# Screening of crystals of two elements for a wanted elastic constant C11

Which of 10 crystals of two elements has an elastic constant C11 of 125.24 GPa, within 4.00 GPa, is determined with PBEsol+D3 in SIESTA, the elastic constant C11 being calculated for one candidate at a time.

For each candidate, the volume per atom from earlier calculations is shown in the table.

| candidate | structure | volume per atom (Å³) |
|---|---|---|
| MgCl2 | CdI2 type | 21.7 |
| Au2O | Pn-3m | 17.2 |
| AlN | rock salt | 8.2 |
| InSe | P6_3/mmc | 29.0 |
| ZnO | P4_2/mnm | 12.1 |
| Cu2O | Pn-3m | 12.4 |
| MgTe | wurtzite | 32.9 |
| Na2O | Pn-3m | 20.5 |
| MgI2 | CdI2 type | 33.2 |
| Ag2O | Pn-3m | 17.5 |

Earlier results for crystals of two elements indicate that a larger volume per atom mostly comes with a lower elastic constant C11, and the candidates are chosen with this in mind. As the first candidate, MgCl2 is calculated, and its elastic constant C11 comes out as 75.27 GPa. This is too low, so a crystal with a smaller volume per atom is taken next: Ag2O, with 17.5 Å³. It gives 84.18 GPa. The result falls short of the target, and a candidate with a smaller volume per atom is therefore chosen, namely Cu2O (12.4 Å³). It yields 125.48 GPa. With this result, the search is concluded. This crystal meets the target.